The search is for a crystal among 8 crystals that contain antimony whose maximum zone-centre phonon frequency without LO shift is 280.35 cm⁻¹ within 7.00 cm⁻¹. Calculations with PET-MAD-S 1.6 in UPET 0.3.1 are done for one candidate at a time.

The known values of mean atomic mass for all candidates are given in the following table.

```
candidate  structure  mean atomic mass (u)
Li2CdSb      Heusler                 62.01
K2Be2SbAs      P-6m2                 48.82
GaIn5Sb6        P3m1                114.53
Cu4SbAs         P4mm                 75.14
NaCu2SbS4      I-42m                 50.01
Pb2SbBr       P4/mmm                154.02
In3Sb2As        Imm2                110.48
GaSb11            Cm                117.42
```

Previous results on crystals that contain antimony were used as a guide. For these, a higher mean atomic mass has mostly been accompanied by a lower maximum zone-centre phonon frequency without LO shift.

1. A first calculation for NaCu2SbS4 yields 345.92 cm⁻¹.
2. The value is too high. A candidate with a higher mean atomic mass, Li2CdSb at 62.01 u, was calculated next and yields 283.13 cm⁻¹.

This is therefore the crystal that was being looked for, with the target of 280.35 cm⁻¹ met within tolerance.